Search over biaxial strain in the (0001) plane for a target maximum zone-centre phonon frequency without LO shift of WMoSe4 (P-6m2)

Calculations with GFN1-xTB in tblite 0.8.0 were used to find at which biaxial strain in the (0001) plane the maximum zone-centre phonon frequency without LO shift of WMoSe4 (P-6m2) came to 301.70 cm⁻¹, within 0.50 cm⁻¹. The calculations could be set up only at the following settings: 0, +0.75, +1.5 and +2.25 %.

The first calculation was done at 0 % and gave 304.82 cm⁻¹.
Starting from an extreme setting gave a value that was too high. With every remaining setting on one side, +0.75 % was tried next, and the result was 301.53 cm⁻¹.
Since this lay within the tolerance, the search was complete.
Exactly 301.70 cm⁻¹ would have been reached at about +0.711 %, interpolating between the runs.